# Screening of crystals that contain sulfur for a target band gap

Which of 15 crystals that contain sulfur has a band gap of 1.61 eV, within 0.09 eV, is determined by calculating the band gap for one candidate at a time with PBE+D4 in CP2K. The calculations were performed on structures relaxed in advance with PBEsol.

The table below lists the known mean atomic mass of each candidate.

```
candidate       structure  mean atomic mass (u)
Zn2Hg2TeSe2S          R3m                106.19
MgZnCd2S4            P3m1                 55.34
MgZn3S4                Pm                 43.59
Zn2Hg2Te2SeS         P3m1                112.27
Zn2SeS             P6_3mc                 60.45
Zn4Te2SeS              P1                 78.47
CdZnS2                R3m                 60.48
LiBTeS               Pmm2                 44.35
La8Se3S3N4             Pm                 83.36
ZnS           zinc blende                 48.72
Al2Cu2SeS3             C2                 44.53
Zn2Hg2TeSe2S         P3m1                106.19
ZnHgSeS               R3m                 94.25
Tl8Te2SeC4S           R3m                128.08
Zn5Te3S2              R3m                 77.38
```

Among crystals that contain sulfur, a higher mean atomic mass has mostly gone with a smaller band gap in earlier results. The choice of candidate is guided by this. The search starts with Tl8Te2SeC4S, which gives 0.00 eV. A lower mean atomic mass is sought because the last value is too low. The candidate Zn5Te3S2 (77.38 u) is taken and gives 0.36 eV. As the last value lies below the target, MgZn3S4, with a lower mean atomic mass of 43.59 u, follows. It yields 2.37 eV. A linear estimate from the last two results places the target at a mean atomic mass near 56.37 u. The closest remaining candidate is MgZnCd2S4, at 55.34 u, which yields 1.65 eV. The result for MgZnCd2S4, 1.65 eV, meets the target.